We ask at which biaxial strain in the (0001) plane the strain normal to the plane of BiSbTe2S (R3m) reaches 2.09 %, within 0.20 %, and answer with PET-MAD-S 1.6+D3(BJ) calculations in UPET 0.3.1. Runs are available at -2, -1, +1 and +2 % and at no other setting.

A first calculation at +1 % gives -1.12 %. The value so far is too low. Since a crystal that is stretched in a plane usually gets thinner across it, the search moves to -2 %, which gives 2.03 %. This falls inside the tolerance, and no further run is needed.